# Search of crystals of space group P4mm for a specified value of shear modulus

Calculations with MACE-MPA-0 in MACE are carried out on 14 crystals of space group P4mm, one at a time, to find one with a shear modulus of 41 GPa, within 3 GPa.

For all candidates, the volume per atom has already been calculated. The values are collected below.

```
candidate,volume per atom (Å³)
Th2PIO2,21.9
CoCu2Pt,12.8
Co2Ni2Pt3Ru,13.2
NiCu2Ag,13.3
Th2BiIO2,22.5
AlNiRuMo,13.5
MnCoNi9Pt,11.6
CoPdRu2Si8,14.7
Mn2Fe3CoNi4,11.5
FeNi4Pd2Pt,12.9
Mn2Cu2SbAs,16.1
Ba2ZrHfN4,18.6
HfFeCoNi,13.8
AlNi2Sb,15.0
```

In earlier results for crystals of space group P4mm, those with a larger volume per atom have mostly shown a lower shear modulus. The search makes use of this relation when selecting candidates.

The search begins with AlNi2Sb. Its shear modulus is calculated to be 13 GPa. As the result is too low, a candidate with a smaller volume per atom is taken next. For MnCoNi9Pt (11.6 Å³), the calculation gives 98 GPa. From the last two results, a linear estimate indicates a volume per atom of approximately 13.9 Å³. The next candidate is therefore HfFeCoNi (13.8 Å³), with the result 45 GPa. Since the result exceeds the target, the next candidate should have a larger volume per atom. CoPdRu2Si8, at 14.7 Å³, is selected and yields 36 GPa. After four runs, the workflow stops with no result in the required range. The selection rule, applied to the values computed so far, indicates a volume per atom between 13.8 Å³ and 14.7 Å³ for the wanted crystal. None of the candidates not yet computed lies in this range. The value closest to it is 45 GPa, obtained for HfFeCoNi.